Finding the pressure that gives LaHO (Fddd) a chosen mean nearest-neighbour distance

For LaHO (Fddd), the mean nearest-neighbour distance should reach 2.336 Å, give or take 0.005 Å. The setting varied is the pressure, and each run uses PBE in the unnamed code. Runs are available only at the following settings: 0, 3, 6, 9 and 12 GPa.

The search starts at 6 GPa, which gives 2.346 Å. Going to 12 GPa is the natural next step, because the value is too high and pressure usually brings the atoms closer together. The run at 12 GPa gives 2.294 Å. The target sits between what 6 GPa and 12 GPa give, so the run at 9 GPa comes next and yields 2.319 Å. Here the search runs out of settings. The result for 6 GPa and the result for 9 GPa sit on either side of 2.336 Å, but neither is within the tolerance. Of the two, 6 GPa comes closest with 2.346 Å. Joining the two results with a straight line reaches 2.336 Å near 7.1 GPa.